In this example we search 12 crystals of four elements for one with a mean nearest-neighbour distance of 2.637 Å, within 0.030 Å. Each candidate's mean nearest-neighbour distance is calculated in turn with MS2 in VASP. We can make use of the mean atomic mass, which is known for every candidate and given in this table.

```
candidate	structure	mean atomic mass (u)
Sc8AlInN10	P-1	32.08
YScSi2O7	C2	27.46
Mg3SnTe2Se2	Pmmm	75.60
Ba2TiSnO6	Fm-3m	53.72
Al2InSb2As	P3m1	81.20
LuYAl2O6	R32	41.38
Zr2HfNb2N5	I4mm	61.68
Zr4CoNi3Si4	Pm	59.35
Y2GaInO6	P-6m2	45.83
BaZr2PbO6	P4mm	62.30
K2SrTa2O7	I4/mmm	53.31
Ti4CoNi3Si4	Pm	44.90
```

Earlier results for crystals of four elements show that those with a higher mean atomic mass mostly have a larger mean nearest-neighbour distance. We use this to guide our choice.

Our first calculation is for Ba2TiSnO6, and it gives 2.170 Å. Too low. Following the rule of thumb, we move to a higher mean atomic mass and try Al2InSb2As (81.20 u), which gives 2.630 Å. The result is near enough to 2.637 Å, and this crystal is the one we wanted.